Sought: which of 16 crystals that contain sulfur has a minimum direct gap of 2.77 eV, within 0.10 eV. The minimum direct gap is calculated with GLLB-SC in GPAW, one candidate at a time. The geometries used here come from an earlier relaxation with PBE. The mean atomic mass of each candidate is already known and is listed below.

```
candidate           mean atomic mass (u)
HfS2 (P4_2/nmc)                     80.9
KNa2S3 (Amm2)                       30.2
Cd4Te2SeS (Pm)                     102.0
Zn3Se2S (Imm2)                      64.4
Tl9Sb2AsS9 (P3m1)                  116.5
Zn2CdHg3S6 (P3m1)                   86.4
Zn5Cd5Se8S2 (Cm)                    79.2
Zn3Te2S (Cm)                        80.6
TaCu3S4 (P-43m)                     62.5
Zn2Be2SeS3 (P3m1)                   40.5
ZnCd3S4 (Cm)                        66.4
Cd3HgSe2S2 (Cm)                     95.0
ZnAl2S4 (spinel)                    35.4
Mg3Zn2Cd3S8 (C2/m)                  49.8
TiCu4S4 (I-42m)                     47.8
MgPb4Se2S3 (Cm)                    110.7
```

Among crystals that contain sulfur, a higher mean atomic mass has mostly gone with a smaller minimum direct gap in earlier results. The choice is guided by this. The first candidate is Mg3Zn2Cd3S8, with a minimum direct gap of 2.03 eV. Too low. Next comes KNa2S3, whose mean atomic mass is lower (30.2 u). Result: 3.10 eV. From a straight line through the two latest results, a mean atomic mass of about 36.2 u is expected to meet the target. ZnAl2S4, with 35.4 u, is nearest among the remaining ones. Result: 3.97 eV. The result for ZnAl2S4 moved away from the target, against the rule of thumb. So the mean atomic mass is not all that counts. The search continues. To bring the result down, TiCu4S4 is calculated next, with a higher mean atomic mass of 47.8 u. It gives 2.83 eV. This crystal meets the target. The search was completed in four runs.